Our target is a lattice parameter c of 6.39 Å for GeSnSe4 (P2/m), with a tolerance of 0.02 Å. The quantity to vary is the share of Se replaced by S. Calculations are done with optB88-vdW in VASP. The calculations are limited to the settings 0, 25, 50, 75 and 100 %.

At 25 %, the calculation gives 6.48 Å. This is too high. One run alone does not tell us which way to go, so we try 50 %. It gives 6.39 Å. This lies within the tolerance, so we are done.